**Finding the biaxial strain in the (110) plane that gives HfN (rock salt) a chosen density**

For HfN (rock salt), we search for the biaxial strain in the (110) plane that gives a density of 14.538 g/cm³ within 0.030 g/cm³. The calculations use PBEsol in VASP. The available settings are -3.6, -2.4, -1.2 and 0 %, and no others.

At 0 %, the first run yields 14.121 g/cm³.

The current result is too low. It is known that stretching a crystal usually lowers its density. The search accordingly steps to −1.2 %, where the value becomes 14.333 g/cm³.

A linear estimate from the last two runs places the target near −2.4 %. We run at −2.4 %, the closest setting available, and obtain 14.551 g/cm³.

The value falls within the tolerance, and the search concludes here.

The runs described so far appear in the following table in the order of their completion.

| strain (%) | density (g/cm³) |
|---|---|
| 0 | 14.121 |
| −1.2 | 14.333 |
| −2.4 | 14.551 |